# Finding a crystal with a set maximum zone-centre phonon frequency without LO shift among crystals of three elements

We are looking among 10 crystals of three elements for one with a maximum zone-centre phonon frequency without LO shift of 296 cm⁻¹, to within 20 cm⁻¹. Each candidate is calculated separately with PBEsol+U in the unnamed code. The table below lists the mean nearest-neighbour distance of each candidate, taken from earlier calculations.

```
candidate             mean nearest-neighbour distance (Å)
MgZnSe2 (P3m1)                                     2.4765
CuScO2 (P6_3/mmc)                                  1.9058
ScAuO2 (R-3m)                                      2.0480
MgZnO2 (R-3m)                                      2.1115
TiSiO4 (F-43m)                                     1.6540
LiScO2 (R-3m)                                      1.8512
LiScO2 (P6_3/mmc)                                  1.8513
SrCeO3 (P3m1)                                      2.2820
Zn2TeSe (P3m1)                                     2.4954
LiCuS (half-Heusler)                               2.3891
```

To pick candidates we lean on earlier results for crystals of three elements: those with a larger mean nearest-neighbour distance mostly have a lower maximum zone-centre phonon frequency without LO shift.

First up is Zn2TeSe, with a result of 213 cm⁻¹. Too low. The next candidate is LiCuS, with a smaller mean nearest-neighbour distance of 2.3891 Å, and it gives 376 cm⁻¹. A linear estimate from the last two results points to a mean nearest-neighbour distance of about 2.4413 Å. The closest remaining candidate is MgZnSe2, at 2.4765 Å. It gives 291 cm⁻¹. That is close enough to 296 cm⁻¹, and this crystal is the one we were after.